Our question is which of 12 crystals of three elements has a minimum direct gap of 1.2 eV, allowing a tolerance of 0.1 eV. We calculate the minimum direct gap with r2SCAN in the unnamed plane-wave code, one candidate after another. Before these calculations, the crystal structures had already been relaxed with a different method, rVV10.

We already know the mean atomic mass for all candidates, and it is listed below.

\begin{tabular}{lrr}
\hline
candidate & structure & mean atomic mass (u) \\
\hline
Zr3Se2S4 & P-3m1 & 62.2 \\
W2Te3Se & P3m1 & 138.2 \\
ZrSeS & Cm & 67.4 \\
AlBN2 & C2/m & 16.5 \\
WMo3Te8 & Pmm2 & 124.4 \\
ZnSn3O4 & P4mm & 60.7 \\
SnSb2Te4 & R-3m & 124.7 \\
CdSnO2 & P4/nmm & 65.8 \\
Mo2Te3Se & P3m1 & 108.9 \\
Pb2SeS & Amm2 & 131.4 \\
CdSn3O4 & P4mm & 66.6 \\
WMoTe4 & Pmma & 131.7 \\
\hline
\end{tabular}

Earlier results for crystals of three elements show that those with a higher mean atomic mass mostly have a smaller minimum direct gap, and we can use this to guide our choice.

A first calculation for ZnSn3O4 gives 2.0 eV. To bring the value down toward the target, we pick a crystal with a higher mean atomic mass, namely Mo2Te3Se with 108.9 u. It yields 0.5 eV. To bring the value up toward the target, we pick a crystal with a lower mean atomic mass, namely ZrSeS with 67.4 u. It yields 1.0 eV. Estimate by straight line: mean atomic mass ≈ 50.8 u. Next Zr3Se2S4 (62.2 u): 1.3 eV. With this result we have found the crystal we were after, and no further calculations are needed. In total, the search for 1.2 eV took four runs.